### Finding a crystal with a specified density among crystals that contain iodine

This search looks for a density of 7.2 g/cm³, within 0.1 g/cm³, among 13 crystals that contain iodine. Each candidate is calculated in turn with PBE+D3(BJ) in GPAW 26.7.0. Each candidate is listed with its known mean atomic mass.

```json
[
  {"candidate": "KI3", "structure": "I4/mmm", "mean atomic mass (u)": 105},
  {"candidate": "LaI2", "structure": "I4/mmm", "mean atomic mass (u)": 131},
  {"candidate": "AgI", "structure": "CsCl type", "mean atomic mass (u)": 117},
  {"candidate": "Bi2Sb2P3I3", "structure": "Cm", "mean atomic mass (u)": 114},
  {"candidate": "CuI", "structure": "wurtzite", "mean atomic mass (u)": 95},
  {"candidate": "Hg2PI", "structure": "P3m1", "mean atomic mass (u)": 140},
  {"candidate": "NaSbI2Cl2", "structure": "P3m1", "mean atomic mass (u)": 78},
  {"candidate": "Y2C2IBr", "structure": "Cm", "mean atomic mass (u)": 68},
  {"candidate": "BeI2", "structure": "Ibam", "mean atomic mass (u)": 88},
  {"candidate": "OsI2F2", "structure": "Cmmm", "mean atomic mass (u)": 96},
  {"candidate": "CaPb2I6", "structure": "P3m1", "mean atomic mass (u)": 135},
  {"candidate": "Hf2I3Br3", "structure": "Pm", "mean atomic mass (u)": 122},
  {"candidate": "NbSbAs2I2", "structure": "P-6m2", "mean atomic mass (u)": 103}
]
```

Among crystals that contain iodine, those with a higher mean atomic mass mostly have a higher density, according to earlier results. The search uses this trend.

1. The search begins with BeI2. Its density is 4.4 g/cm³.
2. Since the value is below the target, we try CaPb2I6, with a higher mean atomic mass of 135 u. This gives 5.5 g/cm³.
3. This falls short of the target. The next candidate has a higher mean atomic mass. We choose Hg2PI, with 140 u, which yields 7.3 g/cm³.

The target, 7.2 g/cm³, is thus met by this crystal. In total the search took three runs.